Which of the crystals that contain aluminium has the wanted effective hole mass?

Which of 15 crystals that contain aluminium has an effective hole mass of 0.602 mₑ, to within 0.040 mₑ? We calculate the effective hole mass for one candidate at a time, using optB88-vdW in SIESTA 5.4.2. The calculations were done on structures relaxed beforehand with a separate method, PBE.

Earlier calculations give the band gap of each candidate, as listed in the table below.

| candidate | band gap (eV) |
|---|---|
| AlGa2BN4 (Pm) | 2.94 |
| La2ScAlO6 (P4/mmm) | 2.99 |
| AlIn5P6 (Pm) | 0.83 |
| AlGaInAs3 (Imm2) | 0.30 |
| AlGaInP3 (Imm2) | 1.42 |
| AlGaIn4P6 (Pm) | 0.85 |
| LaLuSc2Al4O12 (C2/m) | 3.66 |
| AlGa3In2P6 (Pm) | 1.07 |
| Ta3Al3N8 (R-3m) | 1.34 |
| Al2O3 (R-3c) | 6.04 |
| Nb3Al3N8 (R-3m) | 0.81 |
| ScAlGa2N4 (R3m) | 1.22 |
| Y4AlN5 (R-3m) | 0.37 |
| AlGa2In3P6 (Pm) | 1.01 |
| GaAlP2 (P3m1) | 1.59 |

To guide the choice, we use what earlier results for crystals that contain aluminium show, namely that a larger band gap usually comes with a larger effective hole mass.

1. The first candidate is AlGaIn4P6, and its effective hole mass comes out as 0.165 mₑ.
2. That falls short, so we pick a candidate with a larger band gap, namely AlGa2BN4 (2.94 eV), which yields 0.584 mₑ.

The result meets the condition, so this is the crystal sought, found after two runs.